Using PBEsol in VASP, we work through 10 crystals that contain aluminium, one at a time, in search of a minimum direct gap of 2.53 eV within 0.09 eV. For each candidate, the mean nearest-neighbour distance is already known from earlier calculations:

```
candidate          mean nearest-neighbour distance (Å)
LaYAl2O6 (P2_1/c)                                1.856
Al2GaInN4 (I-42m)                                1.944
Al5GaP3N3 (Cm)                                   2.056
LuAl2BiO6 (Fm-3m)                                2.003
AlInS3 (R3c)                                     2.420
Al7Sb2As5 (R3m)                                  2.494
GaAlSb2 (Pm)                                     2.653
ScAl2Ga3N6 (P3m1)                                1.935
Al2GaSb3 (I-4m2)                                 2.662
AlIn3N4 (Cm)                                     2.021
```

Earlier results for crystals that contain aluminium show that those with a larger mean nearest-neighbour distance mostly have a smaller minimum direct gap. This guides the choice of candidates.

We calculate AlInS3 first and obtain 1.73 eV. We continue with Al5GaP3N3, whose mean nearest-neighbour distance is smaller at 2.056 Å, because the last result is too low. This yields 0.34 eV. Contrary to the rule of thumb, Al5GaP3N3 takes the result further from the target, which shows that the mean nearest-neighbour distance is not all that counts. We continue with LaYAl2O6, whose mean nearest-neighbour distance is smaller at 1.856 Å, because the last result is too low. This yields 3.26 eV. A linear estimate from the last two results places the target near a mean nearest-neighbour distance of 1.906 Å. The nearest remaining candidate is ScAl2Ga3N6 (1.935 Å), which yields 2.62 eV. The value lies within the tolerance, so this is the crystal in question and no further candidates need checking.